Using r2SCAN in GPAW, I searched for the thickness of a film with (110) faces that brings the surface energy of ZnS (zinc blende) to 0.541 J/m², within 0.003 J/m². Runs can be done at 3.9, 7.7, 11.6 and 15.4 Å and at no other setting.

At 11.6 Å, the first run gave 0.547 J/m².

The value is too high, and one run alone does not show the direction. A second run at 15.4 Å gave 0.548 J/m².

This took the value further from the target. I went the other way, to 7.7 Å, and got 0.540 J/m².

Since this lies within the tolerance, no further runs were needed. The search took three runs in total.